The aim is to find the share of Te replaced by Se at which LiZnPTe4 (I-4) has a lattice parameter c of 9.2345 Å, within 0.0300 Å. The runs were made with PET-OMAD-S in UPET. Only the settings 0, 50, 75 and 100 % are available for runs.

A first run is made at 50 %. It gives 9.3920 Å.

The value is too high, but one run alone does not show the direction. A run at 100 % follows and gives 9.2164 Å.

The result lies within the tolerance, and the search stops here.